For ZnS (P6_3mc), the pressure is varied until the lattice parameter a equals 3.6952 Å within 0.0050 Å. All runs use SevenNet-0+D3(BJ) in SevenNet 0.13.0. Only the settings 0, 2, 4, 6 and 8 GPa can be used for runs.

The first run is made at 0 GPa. Result: 3.8064 Å. The value so far is too high. Since pressure usually shortens the lattice parameters, 4 GPa was run next. It gave 3.7466 Å. A straight line through the last two runs reaches the target at about 7.4 GPa. The nearest available setting, 8 GPa, gives 3.6971 Å. The target of 3.6952 Å is met within the tolerance. The search is complete after three runs.